Suppose a lattice parameter a of 7.3313 Å is required, within 0.0800 Å. Which of 10 crystals of space group I4/mcm provides it? We calculate candidates one at a time, using LAMMPS with rigid-ion Morse.

The table gives the known mean atomic mass of the candidates.

```
candidate,mean atomic mass (u)
TiZnO3,32.25
Ba3SiO5,57.79
ZrZnO3,40.92
MgTiO3,24.03
Sr3TiO5,43.41
SrZrO3,45.37
BaSnO3,60.81
SrSnO3,50.87
ScAlO3,23.99
Ba3SnO5,67.86
```

To guide the choice, we use a trend from earlier results for crystals of space group I4/mcm: those with a higher mean atomic mass mostly have a larger lattice parameter a.

To start, we take SrZrO3, which gives 5.8152 Å. As the value falls short of the target, the next candidate should have a higher mean atomic mass. This is Ba3SnO5, at 67.86 u, which gives 7.3384 Å. Since this crystal meets the target, the search is complete after two runs.